## ScRu (CsCl type): the biaxial strain in the (111) plane that gives a wanted density

At which biaxial strain in the (111) plane does the density of ScRu (CsCl type) reach 7.55 g/cm³, within 0.01 g/cm³? Calculations with PBEsol in VASP answer this. Runs are available only at 0, +1, +2 and +3 %.

A first calculation at +3 % yields 7.40 g/cm³. Because stretching a crystal usually lowers its density, a result that is too low points to +1 %. That run gives 7.55 g/cm³. The result is within tolerance, which ends the search after two runs.